# Search over pressure for a chosen lattice parameter c of TiSiO4 (P2/c)

The aim was to find the pressure at which the lattice parameter c of TiSiO4 (P2/c) reached 4.938 Å, within 0.010 Å. This was determined by calculations with PBEsol in SIESTA 5.4.2. Only the settings 0, 4, 8 and 16 GPa were open to calculation.

At 0 GPa, the starting point, the result was 5.136 Å. It was known that pressure usually shortens the lattice parameters. As the value was too high, 8 GPa was chosen next, and it gave 5.032 Å. A linear estimate from the last two runs gave about 15.2 GPa, and the calculation was therefore made at 16 GPa, the nearest setting, yielding 4.935 Å. This was within the tolerance, and the search ended.